ZnGa4CdO8 (C2/m): adjusting biaxial strain in the (001) plane to reach a set minimum direct gap

We looked for the biaxial strain in the (001) plane at which ZnGa4CdO8 (C2/m) has a minimum direct gap of 2.30 eV, to within 0.01 eV, using HSE06@PBE in GPAW 26.7.0. The crystal structures had been relaxed with PBE before these calculations. The possible settings were -1, -0.5, 0, +0.5 and +1 %, and runs were restricted to these.

The first run, at 0 %, gave 2.33 eV.

Because the value was too high and one run gave no direction, we made a second run at +0.5 %. It came out at 2.30 eV. That result met the target of 2.30 eV, and no further runs were made.